# Searching crystals that contain germanium for a crystal with a wanted volume per atom

Among 13 crystals that contain germanium, we look for a volume per atom of 11.84 Å³, allowing 0.60 Å³. Candidates are calculated one after another with rev-vdW-DF2 in VASP.

For all candidates, the mean atomic mass is known in advance:

```
candidate    structure  mean atomic mass (u)
ScGeBiTe4          R3m                   120
MnGeP2Se6           C2                    66
MgGe2SnO4         I4mm                    44
ZnGeTeSe         P-6m2                    86
GeSn3O4         P4/mmm                    62
Ge2Pb2Se3S3       C2/m                    89
SiGeSn2             Pm                    85
Ge2Pb2TeSe3         Pm                   116
GeSn3O4           C2/m                    62
GeBiSbTe4           Cm                   131
InGe2BiSe5        P3m1                    96
Ga2Ge2O5         P-3m1                    41
Si4Ge2SnC3         R3m                    41
```

We are guided by a trend from earlier results for crystals that contain germanium: a higher mean atomic mass mostly comes with a larger volume per atom.

1. The first result, for MnGeP2Se6, is 24.38 Å³.
2. To bring the value down, the search moves to a lower mean atomic mass and takes Ga2Ge2O5 (41 u), which gives 11.89 Å³.

This crystal fits the search, and no further candidates need to be checked.